Target: formation energy = -1.6870 eV/atom ± 0.0800 eV/atom. Candidates: 15 crystals that contain silver. Method: PBEsol in GPAW 26.7.0, one candidate per run. Values of mean atomic mass, already known for all candidates, are as follows.

```
candidate	mean atomic mass (u)
Ag2TeH2O (Pm)	60.2
InAg3 (P-6m2)	109.6
NaAgF2 (R-3m)	42.2
NiAg2GeO4 (Pmm2)	51.4
Y2GaAg (P4/mmm)	88.9
Ag2AuSb2 (Aea2)	131.2
Co2NiAg (Pmm2)	71.1
Li2AgSb (F-43m)	60.9
In2NiAg2Au (P3m1)	116.8
CoAg (WC type)	83.4
LaAgW2O8 (C2/m)	61.9
NaAgF3 (cubic perovskite)	37.6
LiCd2Ag3 (P-3m1)	92.6
AlAgTe2 (Amm2)	97.5
Co2Cu3AgSn2 (R3m)	81.7
```

In earlier results for crystals that contain silver, the formation energy mostly rises with the mean atomic mass: a higher mean atomic mass goes with a higher formation energy. The candidates are chosen accordingly.

LiCd2Ag3 is calculated first. Its formation energy is -0.1473 eV/atom.

The result exceeds the target. The next candidate has a lower mean atomic mass: NaAgF2 (42.2 u), giving -1.7615 eV/atom.

With this result the crystal matches the target of -1.6870 eV/atom within the tolerance, and the search stops.